Calculations with PBEsol in VASP are used to determine the share of Ge replaced by Sb at which the density of states near the Fermi level of CaSiGe (R3m) equals 0.25 states/eV per atom, within 0.01 states/eV per atom. Calculations can be carried out at the following settings only: 0, 6.25, 12.5 and 25 %.

A first run is made at 6.25 %, and a value of 0.28 states/eV per atom is obtained.

A value above the target is obtained, and a second point is needed to see the trend. At 25 %, the result is 0.34 states/eV per atom.

The last step went the wrong way, so the setting is moved to the other side, to 0 %. This gives 0.26 states/eV per atom.

This is within the tolerance, and the search is ended.